# Identifying a crystal with the required elastic constant C12 from among crystals that contain carbon

Which of 10 crystals that contain carbon has an elastic constant C12 of 185.27 GPa, within 5.00 GPa? Candidates are calculated one by one, using PET-MAD-S 1.6 in UPET 0.3.1.

Values of formation energy from earlier calculations are available for all candidates and are given here.

```
candidate  structure  formation energy (eV/atom)
TiNbC            R3m                       -0.70
Hf4SiC3     P6_3/mmc                       -1.02
HfSi5C6         P3m1                       -0.24
GePb2C          P3m1                        0.98
HfNb4C2N3        R3m                       -1.13
TiNb4C2N3       R-3m                       -1.06
NaSr2CBr        P4mm                       -0.39
Ta4CN2        I4/mmm                       -0.92
HfSnC2         P-4m2                        0.19
Hf4Al2CN       P-3m1                       -0.98
```

Past results for crystals that contain carbon suggest that a higher formation energy mostly means a lower elastic constant C12, and this is used to guide the search.

The first calculation, for Hf4SiC3, yields 104.36 GPa. The value falls short of the target. We therefore moved to HfNb4C2N3, whose formation energy is lower at -1.13 eV/atom, and obtained 183.09 GPa. This crystal fits the target, and the search stops here.